Search over biaxial strain in the (001) plane for a target mean nearest-neighbour distance of TiWSi4 (Amm2)

At which biaxial strain in the (001) plane does the mean nearest-neighbour distance of TiWSi4 (Amm2) reach 2.567 Å, within 0.002 Å? SevenNet-0 calculations in SevenNet answer this. Only -0.8, 0, +0.8 and +1.6 % are available as settings for the runs.

At 0 %, the first result is 2.554 Å.

So far the result is too low, and stretching a crystal usually moves its atoms apart. The search therefore moves to +1.6 % and obtains 2.573 Å.

A straight line through the last two results points to roughly +1.09 %. We take +0.8 %, the nearest setting available, and get 2.563 Å.

The search ends without a match. +0.8 % and +1.6 % are adjacent settings whose results bracket 2.567 Å, but neither is within the tolerance. Closest: +0.8 %, giving 2.563 Å. A straight line between the two reaches the target near +1.12 %.

All runs described above appear below in the order in which they were carried out.

```
strain (%)  mean nearest-neighbour distance (Å)
0                                         2.554
1.6                                       2.573
0.8                                       2.563
```